Using PBE in FLEUR MaX-R8.1, we calculate the density of states at the Fermi level of 8 crystals that contain silver one at a time until we find one that reaches 0.8 states/eV per atom within 0.1 states/eV per atom. The starting point for these calculations was a set of structures already relaxed with PBEsol.

The mean atomic mass of each candidate is known beforehand and is listed below.

| candidate | mean atomic mass (u) |
|---|---|
| VNiAg (Imm2) | 72.50 |
| InFeAgPd (F-43m) | 96.24 |
| InAgPdRe (F-43m) | 128.83 |
| Ti3Ag (Cu3Au type) | 62.87 |
| InCuAgPd (F-43m) | 98.16 |
| NiCuAg4Sn2 (P-4m2) | 98.89 |
| MnInAgPd (F-43m) | 96.01 |
| AgAuHg2 (Pmm2) | 176.50 |

Since earlier results for crystals that contain silver mostly pair a higher mean atomic mass with a lower density of states at the Fermi level, we can use the mean atomic mass to steer the search among these candidates.

The first candidate is InFeAgPd, and the calculation gives a density of states at the Fermi level of 0.6 states/eV per atom.

As the last result is too low, we pick MnInAgPd, whose mean atomic mass of 96.01 u is lower, and find 0.5 states/eV per atom.

Contrary to the rule of thumb, MnInAgPd took us further from the target, which shows that the mean atomic mass does not decide everything. The search goes on. Since the value is too low, the search turns to a lower mean atomic mass, choosing VNiAg (72.50 u). It gives 0.7 states/eV per atom.

This crystal thus meets the target of 0.8 states/eV per atom within the tolerance, and the search is complete after three runs.